Aim of this series: the strain along [111] under uniaxial stress giving Si (diamond) a maximum zone-centre phonon frequency without LO shift of 606 cm⁻¹ within 1 cm⁻¹, found from runs with modified Tersoff in LAMMPS 22 Jul 2025. The runs were limited to 0, +1, +2 and +3 %. No other settings were possible.

The first run, at +1 %, gave 610 cm⁻¹. Since the value was too high and one run gave no direction, the next run was placed at +3 %. Result: 601 cm⁻¹. From a straight line through the last two points, the target lay at about +1.9 %. At +2 %, the nearest available setting, the result was 606 cm⁻¹. The result lay within the tolerance, so the search stopped there.

The table below records every run, in the order in which it was carried out.

```
strain (%),"max. phonon at Γ, no LO shift (cm⁻¹)"
1,610
3,601
2,606
```